Finding the share of P replaced by Sb that gives AlInAsP (P3m1) a chosen density

At which share of P replaced by Sb does the density of AlInAsP (P3m1) reach 4.73 g/cm³ within 0.03 g/cm³? Determined by calculations with PBE in the unnamed plane-wave code. Calculations can be run at 0, 33.3, 66.7 and 100 % and at no other settings.

First run at 0 % gives 4.14 g/cm³. The first run used the extreme setting, and its value was too low, so only settings on one side remain. Next is 66.7 %, giving 4.58 g/cm³. A straight line through the last two runs reaches the target at about 89 %. The nearest available setting, 100 %, gives 4.72 g/cm³. That matches 4.73 g/cm³ within tolerance, and the search stops here, after three runs.